The question is at which thickness of a film with (10-10) faces the minimum direct gap of InAs (wurtzite) reaches 0.432 eV, within 0.050 eV. Calculations with PBE+D3(BJ) in VASP answer it. The structures used here come from an earlier relaxation with PBEsol. The calculations cover only the settings 3.7, 7.4, 11.2 and 14.9 Å.

The search starts at 3.7 Å. This gives 1.403 eV.
Too high a result at the end of the range leaves only one direction open. The first run gave such a result. The next run therefore uses 7.4 Å. It yields 0.833 eV.
The last step went the right way, but not far enough. The next run is at 11.2 Å, further on. It gives 0.610 eV.
The target is not yet reached, though the step went the right way. The next run at 14.9 Å gives 0.445 eV.
This lies close enough to the target of 0.432 eV. The search stops after four runs.